For CsPbBr3 (Pnma), which biaxial strain in the (001) plane brings the strain normal to the plane to 2.245 %, give or take 0.200 %? We find out by running PBEsol in Quantum ESPRESSO. Calculations can be done at -2.4, -1.2, +1.2 and +2.4 % and at no other settings.

Starting at −1.2 %, we obtain 1.080 %.

So far the result is too low. We know that a crystal that is stretched in a plane usually gets thinner across it. That points us to −2.4 %, and this run gives 2.206 %. That meets the target, so we stop after two runs.